Which of 12 crystals of space group F222 that contain germanium has a lattice parameter a of 4.8404 Å, within 0.0200 Å? We calculate the lattice parameter a one candidate at a time with PBE in VASP 6.6.1.

The table lists the mean atomic mass of each candidate, which is already known.

| candidate | mean atomic mass (u) |
|---|---|
| ScVGe4 | 64.4 |
| TaNiSi2Ge2 | 73.5 |
| TiMoSi2Ge2 | 57.5 |
| ZrNiSi2Ge2 | 58.6 |
| TiNiSi2Ge2 | 51.3 |
| HfTiSi2Ge2 | 71.3 |
| ScTaGe4 | 86.1 |
| TiNbGe4 | 71.9 |
| NbMoSi2Ge2 | 65.0 |
| TiVGe4 | 64.9 |
| VNiSi2Ge2 | 51.8 |
| HfNbGe4 | 93.7 |

Earlier results for crystals of space group F222 that contain germanium suggest a rule of thumb. If the mean atomic mass is higher, the lattice parameter a is mostly larger as well, and this steers the search.

First comes TiNbGe4, with a result of 5.0575 Å. Too high, so we pick TiMoSi2Ge2, with a lower mean atomic mass of 57.5 u, and get 4.8300 Å. The search therefore ends with this crystal as the one we are looking for.